The volume per atom of AlAgTe2 (I-42d) depends on the biaxial strain in the (100) plane. Runs with r2SCAN in VASP are used to find where it comes to 30.35 Å³, within 0.07 Å³. Runs can only be done at -3, -1.5, 0, +1.5 and +3 %. Nothing in between is available.

The search begins at -3 %, with a result of 29.94 Å³. So far the result is too low. It is known that stretching a crystal usually gives it more volume. This points to 0 % as the next setting, and it gives 30.68 Å³.

A straight line through the two latest runs crosses the target at about -1.3 %. The run at -1.5 %, nearest to this, gives 30.32 Å³. That is close enough to the target of 30.35 Å³, so the search stops here after three runs.

All runs from this section appear below in the order of calculation.

```
strain (%)  volume per atom (Å³)
-3                         29.94
0                          30.68
-1.5                       30.32
```